## Finding the share of Hf replaced by Ti at which HfSe2 (CdI2 type) reaches a target lattice parameter a

For HfSe2 (CdI2 type), we look for the share of Hf replaced by Ti that brings the lattice parameter a to 3.7420 Å, allowing a deviation of 0.0100 Å, and we do so by running optPBE-vdW calculations in VASP 6.6.1. We should keep in mind that runs are possible only at 0, 25, 50, 75 and 100 %.

The search opens with a run at 50 %, which gives 3.6831 Å. That lies below the target. With only one run we do not yet know which way to move, so we add a run at 75 %, which yields 3.6250 Å. Fitting a straight line to the last two points, we expect the target at about 25 %, so the next run is at 25 %, the nearest available setting. It yields 3.7370 Å. That falls within the tolerance, so no further runs are needed, and the search is complete after three runs.